**BaHfO2F2 (R3m): lattice parameter c against pressure**

Which pressure brings the lattice parameter c of BaHfO2F2 (R3m) to 20.549 Å, within 0.020 Å? PBE calculations in Quantum ESPRESSO give the answer. Calculations can be done at 0, 1.5, 3 and 4.5 GPa and at no other settings.

At 0 GPa, the first run gives 20.597 Å.

The current result is too high. This points to 1.5 GPa, because pressure usually shortens the lattice parameters, and the run at 1.5 GPa gives 20.513 Å. Between the neighbouring settings 0 GPa and 1.5 GPa the result crosses the target 20.549 Å, yet both miss the tolerance. 1.5 GPa is the closest, at 20.513 Å, and a straight line between the two results meets the target at roughly 0.9 GPa.